This search finds the pressure that brings the density of Ge4Te3Se (Pm) to 6.41 g/cm³, with a tolerance of 0.04 g/cm³. All runs were done with HSE06 in VASP. For this question, the choice is limited to 0, 2, 4 and 6 GPa, since those are the only settings at which runs are possible.

At 0 GPa, the result is 5.86 g/cm³. At this point the result is too low. It is known that pressure raises the density. Following that, the next run uses 4 GPa, and the value there is 6.43 g/cm³. This falls inside the tolerance, so no further runs are needed. In total the search took two runs. An interpolation between the runs places an exact 6.41 g/cm³ at about 3.86 GPa.